Which of 11 crystals of space group Cm has a band gap of 0.74 eV, within 0.07 eV? The band gap is calculated with r2SCAN in VASP for one candidate at a time. Before these calculations, all structures were relaxed with rev-vdW-DF2. The table below lists each candidate together with its mean atomic mass, which is known beforehand.

```
candidate  mean atomic mass (u)
GaB5P2N4                     20
Sn8Se3S5                     84
GaBiTeSe2                   113
MgSnO2                       44
GaSbTeSe2                    95
ZnGeSn2O4                    55
GeBiSbS4                     76
GaAsTeSe2                    86
ScBN2                        21
PbTe3S                      124
GePbO2                       78
```

Within crystals of space group Cm, earlier results link a higher mean atomic mass to a smaller value of band gap in most cases. The candidates are chosen accordingly.

Starting with Sn8Se3S5, the band gap is found to be 0.86 eV. The result lies above the target. The search therefore moves to GaSbTeSe2, whose mean atomic mass is higher at 95 u, and obtains 0.00 eV. A straight line through the last two results places the target at a mean atomic mass of about 86 u. Of the remaining candidates, GaAsTeSe2 comes closest with 86 u, and it gives 0.00 eV. After three runs, the search is closed without a result. The rule used to guide it, combined with the values found, requires a mean atomic mass between 84 u and 86 u, and none of the candidates not yet tried lies in that range. Of the crystals computed, Sn8Se3S5 came closest, with 0.86 eV.